The search concerns 12 films with (10-10) faces, of which one with a surface energy of 1.964 J/m² (within 0.070 J/m²) is wanted. Each surface energy is calculated separately with r2SCAN in VASP 6.6.1.

Values of the mean nearest-neighbour distance, obtained in earlier calculations, are given for each candidate in the following table.

| candidate | crystal structure | film | mean nearest-neighbour distance (Å) |
|---|---|---|---|
| Mg3Se2S(10-10) | P-3m1 | 13.1 Å | 2.53 |
| AlInAs2(10-10) | P-3m1 | 13.3 Å | 2.61 |
| BN(10-10) | wurtzite | 8.8 Å | 1.50 |
| MgS(10-10) | wurtzite | 10.5 Å | 2.38 |
| PtTe(10-10) | NiAs type | 7.3 Å | 2.76 |
| YMgTl(10-10) | P-62m | 12.9 Å | 3.01 |
| AlGa5N6(10-10) | P31m | 14.3 Å | 1.90 |
| HfAl2(10-10) | P6_3/mmc | 9.0 Å | 2.71 |
| NbN(10-10) | NiAs type | 7.5 Å | 2.16 |
| PtSn(10-10) | NiAs type | 7.1 Å | 2.69 |
| HgS(10-10) | wurtzite | 10.8 Å | 2.50 |
| Sr(10-10) | hcp | 3.6 Å | 4.24 |

Among films with (10-10) faces, a lower surface energy is mostly seen where the mean nearest-neighbour distance is larger, according to earlier results. This guides the selection. As the first candidate, AlInAs2(10-10) is calculated, and its surface energy comes out as 0.569 J/m². Too low a value is obtained, so the search moves to a smaller mean nearest-neighbour distance. For BN(10-10), with 1.50 Å, the result is 2.132 J/m². The last two results, joined by a straight line, suggest a mean nearest-neighbour distance of about 1.62 Å. Among those left, AlGa5N6(10-10) (1.90 Å) is closest, and it gives 1.981 J/m². With this result, the search is concluded. This crystal meets the target.